Tuning the band gap of Si2N2O (Cmc2_1) by thickness of a film with (110) faces

At which thickness of a film with (110) faces does the band gap of Si2N2O (Cmc2_1) come to 3.69 eV, to within 0.01 eV? This question is addressed through PBE calculations carried out in Quantum ESPRESSO 7.5. Runs are possible at 4.7, 9.4, 14.2 and 18.9 Å and at no other settings.

The initial run was made at 4.7 Å and produced 3.33 eV.

The starting setting was the most extreme one available. Its value fell short of the target. Settings on the far side do not exist, so the search moved the other way. With 9.4 Å, the value is 3.58 eV.

The direction of the last step was correct, but its size was not sufficient. Proceeding further to 18.9 Å gave 3.71 eV.

The target is bracketed by the runs at 9.4 Å and 18.9 Å. An intermediate setting, 14.2 Å, gives 3.69 eV.

This value agrees with the target of 3.69 eV within the tolerance, and the search ends here.